## Adjusting the biaxial strain in the (0001) plane to obtain the required band gap in AlGa2N3 (P3m1)

The question addressed here is which biaxial strain in the (0001) plane gives AlGa2N3 (P3m1) a band gap of 1.719 eV, to within 0.040 eV. Runs are carried out with PBE in GPAW 26.7.0. Note on method: the structures were relaxed with PBEsol ahead of, and independently of, the calculations reported here. It should be borne in mind that the workflow permits runs at 0, +1.5, +3 and +4.5 % alone.

Run one is made at 0 % and gives 2.422 eV. Next is +1.5 %, which gives 2.277 eV. It was chosen because the first run, at an extreme of the range, gave a value above the target, so only one side of the range was left to search. Still short of the target, though heading the right way, so the next run goes on to +3 %. The result is 1.994 eV. The last two points, joined by a straight line, meet the target at around +4.5 %. Taking the nearest available setting, +4.5 %, the result is 1.717 eV. That lies within tolerance of the target of 1.719 eV, and the search stops after four runs.

The table below gives each of the runs described above, in the order in which they were completed.

| strain (%) | band gap (eV) |
|---|---|
| 0 | 2.422 |
| 1.5 | 2.277 |
| 3 | 1.994 |
| 4.5 | 1.717 |